Using LDA in GPAW, we search 13 crystals that contain cerium for one with a density of states near the Fermi level of 2.45 states/eV per atom, allowing a deviation of 0.06 states/eV per atom. Candidates are calculated one at a time. For the structure relaxation, PBEsol was used, which is not the method behind the values shown here. Here are the candidates with their mean atomic mass, which is known in advance.

| candidate | mean atomic mass (u) |
|---|---|
| CeZr (R-3m) | 115.67 |
| Rb3CeF6 (Fm-3m) | 51.05 |
| CeCu2Si2 (I4/mmm) | 64.68 |
| CeCo2Si2 (I4/mmm) | 62.83 |
| CeAu2Si2 (I4/mmm) | 118.05 |
| CeHgPd (P-62m) | 149.04 |
| CeGa2Co2 (I4/mmm) | 79.49 |
| CeIr3B (Pm-3m) | 145.52 |
| CeCoSi (P4/nmm) | 75.71 |
| CeTl3F6 (Fm-3m) | 86.72 |
| CeTi (R-3m) | 93.99 |
| CeNi2Si2 (I4/mmm) | 62.74 |
| CeHf (R-3m) | 159.31 |

For crystals that contain cerium, a higher mean atomic mass has mostly gone together with a higher density of states near the Fermi level in earlier results, and this helps us decide which candidate to try.

1. The first candidate is CeCoSi, with a density of states near the Fermi level of 2.31 states/eV per atom.
2. Too low. The next choice is CeTl3F6, with a higher mean atomic mass of 86.72 u, and it yields 1.14 states/eV per atom.
3. Here the rule of thumb fails: the result for CeTl3F6 lies further from the target. Other things besides the mean atomic mass matter, and we go on. Since the result is below the target, we look for a higher mean atomic mass. CeHf, at 159.31 u, gives 2.45 states/eV per atom.

Since this is close enough to 2.45 states/eV per atom, we have found the crystal and stop here after three runs.